**Finding the biaxial strain in the (001) plane at which WTe2 (Pmn2_1) has a given volume per atom**

Find the biaxial strain in the (001) plane for which the volume per atom of WTe2 (Pmn2_1) equals 24.959 Å³, within 0.060 Å³. The calculations use r2SCAN+D3(BJ) and run in VASP 6.6.1. The runs can be done at -3.6, -2.4, -1.2 and 0 %. No other settings are possible.

Start with −1.2 %. The calculation returns 25.736 Å³.

The value so far is too high. We know that stretching a crystal usually gives it more volume. So the next setting is −3.6 %, on the side this points to. It gives 24.922 Å³. This is within the tolerance, so the search ends.